Finding a crystal with a given density among crystals of the NiAs type

The task is to find, among 15 crystals of the NiAs type, one with a density of 4.17 g/cm³ to within 0.30 g/cm³. I run PET-MAD-S 1.6 in UPET for one candidate after another. The mean atomic mass of all candidates is known beforehand. It is given in the following table.

```
candidate,mean atomic mass (u)
YN,51.5
MoN,55.0
GaGe,71.2
SiC,20.0
GaP,50.3
GeS,52.3
InBi,161.9
VP,41.0
BAs,42.9
MgBi,116.6
PbC,109.6
BeTe,68.3
TaP,106.0
NbP,61.9
SiSn,73.4
```

In earlier results for crystals of the NiAs type, the density was mostly higher when the mean atomic mass was higher. This guides the search. The first candidate is VP, with a density of 5.12 g/cm³. Above the target. A crystal with a lower mean atomic mass comes next, SiC with 20.0 u, giving 4.00 g/cm³. This crystal meets the target, and I end the search.